At which pressure does the density of Fe2SeS (P-6m2) come to 7.518 g/cm³, within 0.010 g/cm³? This question is addressed by PBEsol calculations performed with Quantum ESPRESSO 7.5. The settings considered here are limited to 0, 2, 4 and 6 GPa.

At 2 GPa, the first run returns 7.373 g/cm³. The result to date is too low. It is established that pressure raises the density, so the search continues with 4 GPa, for which a value of 7.448 g/cm³ is obtained. The last two runs, joined by a straight line, indicate a setting of about 5.9 GPa. The nearest available choice is 6 GPa, returning 7.521 g/cm³. As this matches 7.518 g/cm³ within the tolerance, the procedure is complete after three runs.